The goal is the strain along [010] under uniaxial stress that brings the band gap of Li8SiGeO8 (Amm2) to 4.73 eV, within 0.01 eV. We calculate with PBE in CP2K. Before these calculations, we relax all crystal structures with PBEsol. For this question, the data set offers runs at -1.6, -0.8, 0, +0.8 and +1.6 % and nowhere else.

Starting at 0 %, the calculation gives 4.63 eV. The value lies below the target. A single run cannot tell the direction, so we try +0.8 % next and obtain 4.58 eV.

A linear estimate from the last two runs puts the target near -1.60 %. We run at -1.6 %, the closest setting available, and obtain 4.73 eV. The result is close enough to the target, and no further run is needed.